**Screening crystals that contain oxygen for a crystal with a given density**

Suppose we need a crystal with a density of 8.361 g/cm³, within 0.100 g/cm³, from a set of 12 crystals that contain oxygen. Calculations with PBEsol in the unnamed code are done for one candidate after another. For each candidate, the mean atomic mass is known in advance, as listed here.

```
candidate	mean atomic mass (u)
Sr6GeSnO2 (P4/mmm)	74.9
GeSnO2 (P4mm)	55.8
LaAg2BiSe2O2 (P4mm)	94.2
EuHfAgWO6 (F-43m)	71.8
CeO2 (I4_1/amd)	57.4
Zr4O (Pm-3m)	76.2
BaGe2PbO6 (P4/mmm)	58.6
La4O (Pm-3m)	114.3
Li2VAlO4 (Pmmn)	19.5
SnTeO4 (Pnma)	51.7
La2GaInO6 (R3)	55.8
K2TaBiO6 (Amm2)	56.4
```

Earlier results for crystals that contain oxygen show that those with a higher mean atomic mass mostly have a higher density. This guides the choice of the next candidate. Starting with GeSnO2, we obtain 6.039 g/cm³. The result is too low. Following the rule of thumb, we pick LaAg2BiSe2O2, which has a higher mean atomic mass of 94.2 u, and obtain 8.300 g/cm³. This is the crystal that was sought, so the search ends here.